The aim is to set the share of Hf replaced by Zr so that Hf4Ni7Ge6 (Im-3m) reaches a formation energy of -0.604 eV/atom, to within 0.002 eV/atom. Calculations with PBE in Quantum ESPRESSO are used for this. Only a fixed set of settings is allowed: 0, 25, 50, 75 and 100 %.

We start at 75 %. The result is -0.608 eV/atom. The value is below the target. To find out which way to move, we add a run at 50 %. This gives -0.597 eV/atom. The search ends without a match. Results for the neighbouring settings 50 % and 75 % bracket -0.604 eV/atom, but neither is close enough. We keep 75 %, which gives -0.608 eV/atom. A straight line between them meets the target near 66 %.